For CdTe (zinc blende), the share of Cd replaced by Zn is sought at which the Young's modulus equals 37.97 GPa to within 1.00 GPa. The runs use PBEsol in Quantum ESPRESSO. Calculations can be done at 0, 25, 50, 75 and 100 % and at no other setting.

A first calculation at 75 % yields 54.23 GPa. With the value too high and the direction unknown after one run, the next run is at 50 %. It yields 47.89 GPa. A straight line through the two latest results crosses the target near 11 %. The closest available setting is 0 %, and it yields 38.00 GPa. That meets the target: at 0 % the value is 38.00 GPa, after three runs.

The following table gives each of these runs in order of execution.

```
share replaced (%)  Young's modulus (GPa)
75                                  54.23
50                                  47.89
0                                   38.00
```